For Nb2Pd3S8 (Pbam), the question is which biaxial strain in the (001) plane gives a volume per atom of 20.833 Å³, with a tolerance of 0.060 Å³. The runs use PBE in the unnamed plane-wave code. Calculations are available only at -2.25, -1.5, -0.75 and 0 %.

The search begins at 0 %, which gives 21.544 Å³. So far the value is too high. It is known that stretching a crystal usually gives it more volume, and this points to -1.5 % as the next setting. The calculation there gives 20.953 Å³.

The last step went the right way but not far enough, so the next run is at -2.25 %, further on. It gives 20.665 Å³. Neither -2.25 % nor -1.5 % gives a result within the tolerance, even though they are neighbours and the target of 20.833 Å³ lies between their results. The closer one is -1.5 %, at 20.953 Å³. A straight-line estimate puts the target at about -1.81 %.